Target: mean nearest-neighbour distance of 2.362 Å for Ni2Ge (Pnma), within 0.002 Å. Setting to vary: biaxial strain in the (100) plane. Calculations with PBE in GPAW. We can compute at -3, -2, -1 and 0 % and at no other settings.

First run at 0 %: 2.391 Å.

Value too high at this point. Stretching a crystal usually moves its atoms apart, so we try -1 % next. The run gives 2.379 Å.

By a straight line through the last two points, the target lies at about -2.4 %. The run at -2 %, the closest setting available, gives 2.362 Å.

That is within the tolerance. We stop here.

Full list of runs, in sequence:

```
strain (%)	mean nearest-neighbour distance (Å)
0	2.391
-1	2.379
-2	2.362
```